Here the candidates are 8 crystals with the rock-salt structure that contain sulfur, and the target is a bulk modulus of 53 GPa within 2 GPa. We compute it with r2SCAN in GPAW for one crystal at a time. From earlier calculations we have the following values of formation energy for the candidates.

| candidate | formation energy (eV/atom) |
|---|---|
| SrS | −2.4835 |
| PbS | −0.6857 |
| PtS | −0.0694 |
| ScS | −2.1507 |
| ZnS | −0.6863 |
| GeS | −0.1717 |
| BaS | −2.4257 |
| SnS | −0.4095 |

In earlier work on crystals with the rock-salt structure that contain sulfur, crystals with a higher formation energy mostly had a higher bulk modulus. We rely on this trend, within crystals with the rock-salt structure that contain sulfur, to pick the next candidate.

The first calculation, for ScS, gives 105 GPa. That is too high, so the next candidate has a lower formation energy: SrS, with −2.4835 eV/atom. It gives 53 GPa. That makes it the crystal we set out to find.